The aim is to find, among 10 germanium vacancies in crystals that contain nitrogen, one with a defect formation energy of 7.8 eV within 0.2 eV. Candidates are calculated one after the other with PET-OMat-S in UPET. For each candidate, the maximum shift of a host atom from earlier calculations is given in the table.

```
candidate   crystal structure                                      defect  max. shift of a host atom (Å)
Si3Ge3N8                   Pm  Ge vacancy (site 2 of 3), cell of 27 atoms                           0.22
HfSi3Ge2N8                 C2                Ge vacancy, cell of 27 atoms                           1.20
ZnGeN2                    R3m                Ge vacancy, cell of 27 atoms                           0.46
Si2Ge3SnN8               Imm2  Ge vacancy (6-fold site), cell of 27 atoms                           0.19
Si2GeN4                    Pm  Ge vacancy (site 1 of 2), cell of 27 atoms                           0.14
Zr3Ge3N8                   C2  Ge vacancy (site 2 of 2), cell of 27 atoms                           1.08
Ge2SiN4                    Cc  Ge vacancy (site 1 of 2), cell of 27 atoms                           0.15
SiGe2Sn3N8                 Pm  Ge vacancy (site 2 of 2), cell of 27 atoms                           0.40
SiGeN2O                    Cm                Ge vacancy, cell of 29 atoms                           0.37
Hf3Ge3N8                 Imm2  Ge vacancy (5-fold site), cell of 27 atoms                           0.75
```

Among germanium vacancies in crystals that contain nitrogen, a larger maximum shift of a host atom has mostly gone with a lower defect formation energy in earlier results, and the search uses this as a guide.

The first candidate is the Ge vacancy in SiGeN2O, with a defect formation energy of 9.8 eV. This is too high, so a crystal with a larger maximum shift of a host atom is next: the Ge vacancy in Hf3Ge3N8, with a maximum shift of a host atom of 0.75 Å. It gives 3.2 eV. A linear estimate from the last two results places the target near a maximum shift of a host atom of 0.49 Å. The closest remaining candidate is the Ge vacancy in ZnGeN2, at 0.46 Å, with 4.6 eV. This is too low, so a crystal with a smaller maximum shift of a host atom is next: the Ge vacancy in SiGe2Sn3N8, with a maximum shift of a host atom of 0.40 Å. It gives 8.0 eV. This crystal meets the target of 7.8 eV within the tolerance, and the search stops.